We look for a crystal with a maximum zone-centre phonon frequency without LO shift of 427.1 cm⁻¹, give or take 10.0 cm⁻¹, among 16 crystals that contain molybdenum. The calculations use MACE-MPA-0 in MACE 0.3.16 and are done for one candidate at a time.

We start from known values. The mean nearest-neighbour distance of each candidate has been calculated before, and the table shows the results.

| candidate | mean nearest-neighbour distance (Å) |
|---|---|
| W2MoN3 (Amm2) | 2.157 |
| Cr3MoN2 (Imm2) | 1.952 |
| WMoSi4 (P4/nmm) | 2.610 |
| NiMoGe (I4mm) | 2.505 |
| TiAlMo (half-Heusler) | 2.633 |
| NiMo3 (P2/m) | 2.632 |
| Mo10Si3Ge3 (Fmm2) | 2.525 |
| Ta2WMoSi8 (C222) | 2.557 |
| AlNiRuMo (P4mm) | 2.560 |
| MoSiGe (Cmmm) | 2.638 |
| NbMo (P2/m) | 2.752 |
| NbPt2Mo (Pmm2) | 2.750 |
| Fe3MoGe4 (R3) | 2.385 |
| Ti2CoMo (P4/mmm) | 2.645 |
| NbCu6Mo (P4/mmm) | 2.578 |
| Cr2MoN3 (Immm) | 2.058 |

For crystals that contain molybdenum, earlier results suggest that the maximum zone-centre phonon frequency without LO shift tends to be lower when the mean nearest-neighbour distance is larger. We let this guide the search.

We start with Ta2WMoSi8. The calculation gives 370.8 cm⁻¹.

Too low. We therefore choose NiMoGe, whose mean nearest-neighbour distance is smaller (2.505 Å), and find 177.9 cm⁻¹.

The result for NiMoGe moved away from the target, against the rule of thumb. So the mean nearest-neighbour distance is not all that counts, and we continue. We are below the target, so we move to Cr2MoN3, with a smaller mean nearest-neighbour distance of 2.058 Å. Its result is 430.7 cm⁻¹.

This is the crystal we were looking for, so the search ends after three runs.